The task is to find the biaxial strain in the (110) plane at which the volume per atom of Na2S (antifluorite) reaches 23.0 Å³, within 0.1 Å³. We answer this with PW91 calculations in VASP. The settings we are able to run are -3, -1.5, 0, +1.5 and +3 %, and no others.

Starting at 0 %, we obtain 23.5 Å³. A value that is too high has to be corrected, and because stretching a crystal usually gives it more volume, the correction means going to −1.5 %. That run gives 23.0 Å³. That is close enough to 23.0 Å³, and the search ends after two runs.